### Finding the biaxial strain in the (110) plane that gives NbAs (I4_1md) a chosen in-plane stress

At what biaxial strain in the (110) plane does the in-plane stress of NbAs (I4_1md) come to -5.84 GPa, within 0.90 GPa? Calculations with r2SCAN+rVV10 in VASP answer this. The available settings are limited to -2, -1, +1 and +2 %.

The first run, at -1 %, gives -4.08 GPa. Our current value is too high, and more stretching needs more tensile stress. The search therefore moves to -2 %, which gives -8.56 GPa. The search ends without a match. The target of -5.84 GPa falls between the results of the neighbouring settings -2 % and -1 %, yet both miss it by more than the tolerance. Of the two, -1 % comes closest with -4.08 GPa. Drawing a straight line between them puts the target at about -1.4 %.